We search among 10 crystals that contain hafnium for one whose formation energy equals -3.500 eV/atom to within 0.100 eV/atom. Each candidate is calculated in turn, using r2SCAN in the unnamed code.

Earlier calculations give the mean nearest-neighbour distance of each candidate, and these values are listed in the table below.

```
candidate           mean nearest-neighbour distance (Å)
HfNbB2 (Pmn2_1)                                    2.15
HfTi5N6 (C2/m)                                     2.10
ZrHfTi2S8 (Pmm2)                                   2.41
ZrHfO4 (I4_1/a)                                    2.06
HfTiSiSnO8 (I-4m2)                                 1.81
HfAl3 (Cu3Au type)                                 2.87
HfWSi2 (P-6m2)                                     2.60
ZrHfCd2O6 (Fm-3m)                                  2.21
Hf2AlCu (P4/mmm)                                   2.84
ZrHfTi2O8 (P2)                                     1.95
```

In earlier results for crystals that contain hafnium, a larger mean nearest-neighbour distance has mostly been accompanied by a higher formation energy. We use this trend to decide which of the candidates to examine.

We start with Hf2AlCu, for which the calculation gives -0.247 eV/atom. That result is too high, so a crystal with a smaller mean nearest-neighbour distance comes next: ZrHfTi2O8, whose mean nearest-neighbour distance is 1.95 Å. It gives -3.509 eV/atom. This is within the tolerance around the target of -3.500 eV/atom, so the crystal sought has been found.